Which of 12 films with (001) faces has an ionisation energy of 3.215 eV, within 0.100 eV? The ionisation energy is calculated with PBE in Quantum ESPRESSO, one candidate at a time. The crystal structures were relaxed beforehand with PBEsol.

Earlier calculations provide the band gap for all candidates, as shown here.

\begin{tabular}{lrrr}
\hline
candidate & crystal structure & film & band gap (eV) \\
\hline
PbS(001) & rock salt & 8.9 Å & 0.9 \\
ZrHfO4(001) & – & 7 Å, O at the surface & 3.7 \\
Al2SiO5(001) & Cmcm & 4.5 Å & 2.8 \\
LiCl(001) & rock salt & 15.4 Å & 5.9 \\
LuN(001) & rock salt & 7.0 Å & 0.4 \\
HfO2(001) & P2\_1/c & 10.3 Å & 3.8 \\
Si(001) & diamond & 10.9 Å, H-capped & 1.2 \\
TaAlO4(001) & C2/m & 12.3 Å & 3.9 \\
SrH2(001) & – & 14 Å, H at the surface & 3.0 \\
ZrSiO4(001) & – & 8 Å, O at the surface & 4.2 \\
MgO(001) & – & 8 Å, Mg at the surface & 3.6 \\
GeO2(001) & rutile & 5.8 Å & 2.3 \\
\hline
\end{tabular}

Within films with (001) faces, earlier data link a larger band gap with a higher ionisation energy in most cases. This guides the choice, and the rule is not applied beyond films with (001) faces. First candidate: SrH2(001), giving 4.199 eV. Too high: the search moves to a smaller band gap, choosing GeO2(001) (2.3 eV). The result is 8.159 eV. With GeO2(001), the result moved the wrong way despite its band gap. Other factors play a part, and the search goes on. The next candidate, LuN(001), has a smaller band gap of 0.4 eV and gives 3.215 eV. This crystal is the one that was looked for. No further candidates are checked.